To find the biaxial strain in the (100) plane at which the mean nearest-neighbour distance of TaNbN2 (Pmm2) comes to 2.250 Å within 0.002 Å, we ran PBE calculations in VASP. Calculations could be set up at -1.2, 0, +1.2 and +2.4 % and at no other settings.

Starting at 0 %, we obtained 2.232 Å. Because stretching a crystal usually moves its atoms apart and the last result was too low, the next setting followed directly: +1.2 %. Its run gave 2.243 Å.

A linear estimate from the last two runs gave about +2.0 %. At +2.4 %, the nearest available setting, the result was 2.255 Å. Results for +1.2 % and +2.4 %, two neighbouring settings, enclosed the target of 2.250 Å. Both lay outside the tolerance, so the search stopped without a match. Of the two, +2.4 % was closer with 2.255 Å, and a linear estimate put the target at about +1.9 %.

For reference, all runs are given below in the order in which they were performed.

| strain (%) | mean nearest-neighbour distance (Å) |
|---|---|
| 0 | 2.232 |
| 1.2 | 2.243 |
| 2.4 | 2.255 |